# Setting the elastic constant C12 of GaP (zinc blende) by varying the pressure

To find out at which pressure the elastic constant C12 of GaP (zinc blende) equals 95 GPa to within 2 GPa, a series of PBEsol calculations was run in Quantum ESPRESSO. Only the settings 0, 2, 4 and 8 GPa were available for the runs.

I started with a run at 0 GPa, which gives 60 GPa. A value below the target was obtained in the first run, which used a setting at one end of the range. The search is therefore continued on the one remaining side, with 4 GPa. The result is 77 GPa. According to a straight line through the last two points, the target lies at about 8.2 GPa. The nearest setting that can be used is 8 GPa, which gives 94 GPa. That is within the tolerance, so this run concluded the search.